Problem: find the pressure for which the maximum zone-centre phonon frequency without LO shift of ZrCo2Si2 (I4/mmm) equals 592.30 cm⁻¹ within a tolerance of 4.00 cm⁻¹. Calculations use PBEsol in VASP. Consider only 0, 5, 10, 15 and 20 GPa, since runs at any other setting are not possible here.

Start with 10 GPa. The result is 557.66 cm⁻¹. Too low. To learn which way to move, a second run follows at 20 GPa, giving 594.41 cm⁻¹.

Result: 20 GPa, with 594.41 cm⁻¹, which is within tolerance of the target 592.30 cm⁻¹. Interpolated between the runs, the setting for exactly 592.30 cm⁻¹ is about 19.43 GPa.